We determine the biaxial strain in the (0001) plane at which GaIn3Te2S2 (P3m1) has a minimum direct gap of 1.796 eV. The tolerance is 0.030 eV. Calculations use PBE0@PBE as implemented in GPAW. Before computing these properties, we relaxed each structure with r2SCAN+D3(BJ). Calculations are available only at -0.75, 0, +0.75 and +1.5 %.

We begin with 0 %, which gives 1.679 eV. This value is too low. One run does not show the direction, so we try +1.5 %. It gives 1.280 eV.

The last two runs define a straight line. This line meets the target at about -0.44 %. We use -0.75 %, the nearest available setting, and obtain 1.798 eV. With this result inside the tolerance, the search stops.